Here the question is which of 9 crystals that contain tellurium reaches a band gap of 2.783 eV, within 0.090 eV. The candidates are calculated with G0W0@PBE in VASP, one at a time. The crystal structures were relaxed beforehand with LDA, a different method from the one used for these values.

For each candidate we already know the mean atomic mass, as the following table shows.

| candidate | structure | mean atomic mass (u) |
|---|---|---|
| Rb2TeBr3Cl3 | Fmm2 | 71.6 |
| Tl2TeCl6 | Fm-3m | 83.2 |
| K2TeCl6 | Fm-3m | 46.5 |
| Rb2TeCl6 | Fm-3m | 56.8 |
| Zn2TeSe | P3m1 | 84.3 |
| LiAlTe2 | R-3m | 72.3 |
| Cs2TeCl6 | Fm-3m | 67.3 |
| CdTe | wurtzite | 120.0 |
| Rb2TeBr6 | Fm-3m | 86.4 |

Among crystals that contain tellurium, earlier results show a general pattern: where the mean atomic mass is higher, the band gap is mostly smaller. This helps guide the search.

For the first candidate, CdTe, the band gap is 1.580 eV. That is too low, so the next candidate should have a lower mean atomic mass: Rb2TeBr6, at 86.4 u. It gives 2.728 eV. With this result the search ends: this crystal is the one that was looked for.